At which pressure does the lattice parameter a of CoSe (NiAs type) reach 3.564 Å, within 0.003 Å? We answer this with vdW-DF-C09 calculations in SIESTA. The calculations cover only the settings 0, 2, 4 and 8 GPa.

The search opens with a run at 0 GPa. It yields 3.597 Å. So far the value is too high. Given that pressure usually shortens the lattice parameters, the search turns to 2 GPa, where the calculation yields 3.579 Å. The last two runs, joined by a straight line, point to roughly 3.7 GPa. We choose 4 GPa, the nearest available setting, and find 3.564 Å. This meets the target 3.564 Å within the tolerance and ends the search after three runs.